Calculations with rigid-ion Morse, run in LAMMPS, were set up to find the strain along [11-20] under uniaxial stress at which the mean nearest-neighbour distance of MgZnSi2O6 (R3) reached 1.737 Å, give or take 0.001 Å. Only a fixed set of settings was available for the simulations: -3.6, -2.4, -1.2 and 0 %.

The initial run was made at 0 % and gave 1.755 Å. The value so far was too high. Since stretching a crystal usually moves its atoms apart, the next run used -2.4 %, which gave 1.744 Å. Drawing a straight line through the two latest results suggested about -3.9 %. The nearest setting, -3.6 %, gave 1.737 Å. The value was within the tolerance of the target, which ended the search after three runs.